For BaSrFeBiO6 (F-43m), we look for the pressure that brings the lattice parameter a to 8.104 Å, within 0.007 Å. Each run uses PBEsol in the unnamed code. We can only run calculations at 0, 2, 4, 6 and 8 GPa, so those are the settings we have to work with.

The first run, at 0 GPa, gives 8.179 Å.

Right now we are too high. Here the physics helps: pressure usually shortens the lattice parameters. That points us to 4 GPa, which gives 8.103 Å.

This one lands close enough to 8.104 Å, inside the tolerance, and the search ends.